Pressure as a means to set the lattice parameter a of Si2GeSnO8 (Immm)

We determine, with PBEsol in SIESTA, the pressure at which Si2GeSnO8 (Immm) attains a lattice parameter a of 5.781 Å to within 0.003 Å. The accessible settings are restricted to 0, 3, 6, 9 and 12 GPa.

A first calculation at 12 GPa yields 5.755 Å. The value is too low. Since pressure usually shortens the lattice parameters, the next setting is 6 GPa, which gives 5.783 Å. The result lies within tolerance, so the search stops after two runs.